### Tuning the lattice parameter a of Sr2CoWS6 (Fm-3m) by pressure

At which pressure does the lattice parameter a of Sr2CoWS6 (Fm-3m) come to 9.2048 Å, within 0.0300 Å? I used PET-OMat-S calculations in UPET to find out. My runs can be set up at 0, 2, 4 and 8 GPa and nowhere else.

A first calculation at 0 GPa gives 9.4366 Å. The current value is too high. From physics, pressure usually shortens the lattice parameters. The next setting is therefore 4 GPa, and there the value is 9.2592 Å. The last step went the right way but not far enough, so I ran 8 GPa, further on. It gives 9.1271 Å. Between the adjacent settings 4 GPa and 8 GPa, the results bracket 9.2048 Å, but both miss it by more than the tolerance. The closest is 4 GPa, which gives 9.2592 Å. Interpolating linearly, I would expect 9.2048 Å at about 5.6 GPa.